**A target density among crystals of space group Pmmm**

The question: which of 12 crystals of space group Pmmm has a density of 5.8 g/cm³, within 0.3 g/cm³? We calculate the density with PBE in GPAW, one candidate at a time. For each candidate we already know the mean atomic mass, shown in the table below.

```
candidate	mean atomic mass (u)
Cs2SnPbICl5	89.6
Ti2SiGe	49.1
Co2NiPd	70.7
AlGa2In	70.3
Pb4TeSe2S	143.3
Sr3HfF10	45.1
YSc2N3	36.8
AlCuGeAs2	62.6
Hf4P3C	102.4
NaCaAlAs2	48.0
MnRu3	89.5
Zr2HfTaGe4	104.1
```

Among crystals of space group Pmmm, a higher mean atomic mass mostly goes with a higher density, according to earlier results. That helps us pick the next candidate.

We begin with AlCuGeAs2, which gives 5.1 g/cm³.

Since the result is below the target, we pick Co2NiPd, with a higher mean atomic mass of 70.7 u. Result: 9.6 g/cm³.

A linear estimate from the last two results points to a mean atomic mass of roughly 63.9 u. The closest remaining candidate is AlGa2In, at 70.3 u, which gives 5.7 g/cm³.

That is within the tolerance, so the search is over.